## Tuning the mean nearest-neighbour distance of AlB6Sb7 (Cm) by strain along [100] under uniaxial stress

Target: a mean nearest-neighbour distance of 2.3255 Å for AlB6Sb7 (Cm), within 0.0010 Å. The setting varied is strain along [100] under uniaxial stress, and the mean nearest-neighbour distance is calculated with PBE using VASP 6.6.1. Only the following settings can be checked: -2.4, -1.2, 0, +1.2 and +2.4 %.

A first calculation at 0 % returns 2.3165 Å. At this stage the value is too low. Given that stretching a crystal usually moves its atoms apart, +1.2 % is the setting to try. It returns 2.3213 Å. From the last two points, a linear estimate places the target at about +2.3 %. The run at +2.4 %, the closest setting, returns 2.3256 Å. This lies within tolerance of the target of 2.3255 Å, and the search ends after three runs.

The table below gives every run from this memo, in order of execution.

| strain (%) | mean nearest-neighbour distance (Å) |
|---|---|
| 0 | 2.3165 |
| 1.2 | 2.3213 |
| 2.4 | 2.3256 |